Candidates among films that contain scandium for a set band gap

Which of 13 films that contain scandium has a band gap of 1.118 eV, within 0.070 eV? The band gap is calculated for one candidate at a time with PBE in VASP 6.6.1. The table lists the mean nearest-neighbour distance of each candidate, taken from earlier calculations.

| candidate | crystal structure | film | mean nearest-neighbour distance (Å) |
|---|---|---|---|
| ScAlGaN3(010) | Imm2 | 4.4 Å | 2.082 |
| ScZrRu2(110) | – | 9 Å, Zr at the surface | 2.730 |
| Sc2TiSiO7(010) | Cm | 8.8 Å | 1.784 |
| Ca2Sc4Al3(11-20) | – | 7 Å, Ca at the surface | 2.902 |
| Sc3AlN4(11-20) | R-3m | 6.3 Å | 2.007 |
| ScCoTe(110) | half-Heusler | 10.7 Å | 2.529 |
| Y2ScAlN4(11-20) | R-3m | 4.9 Å | 2.118 |
| Sc4AlN5(110) | I4/mmm | 8.9 Å | 2.122 |
| Sc4GaIn(11-20) | P-6m2 | 5.0 Å | 2.923 |
| ScGa(110) | CsCl type | 9.5 Å | 2.901 |
| Sc2Pt3Si2(010) | Pbam | 4.4 Å | 2.535 |
| YSc2N3(010) | Immm | 7.0 Å | 2.262 |
| YSc2Sb3(001) | – | 9 Å, Sc at the surface | 2.980 |

Earlier calculations on films that contain scandium show mean nearest-neighbour distances and band gaps mostly moving in opposite directions: a larger mean nearest-neighbour distance tends to come with a smaller band gap. The search relies on this.

1. The first candidate is YSc2N3(010), with a band gap of 0.197 eV.
2. This is too low, so the next candidate has a smaller mean nearest-neighbour distance: Sc3AlN4(11-20), at 2.007 Å. It gives 1.162 eV.

This crystal is the match, and the search concludes.